Using MACE-MPA-0 in MACE, we searched for the share of Mo replaced by Hf at which TiTa3Mo4 (Cmm2) has a lattice parameter b of 4.681 Å, within 0.007 Å. Only 0, 6.25, 12.5 and 25 % are available as settings for the runs.

The first run, at 0 %, gives 4.659 Å. An extreme setting was tried first. It gave a value that was too low, which left settings on one side only. The second run, with 12.5 %, gave 4.705 Å. A straight line through the last two runs reaches the target at about 6.0 %. The nearest available setting is 6.25 %, which gives 4.682 Å. This meets the target within the tolerance. The search required three runs.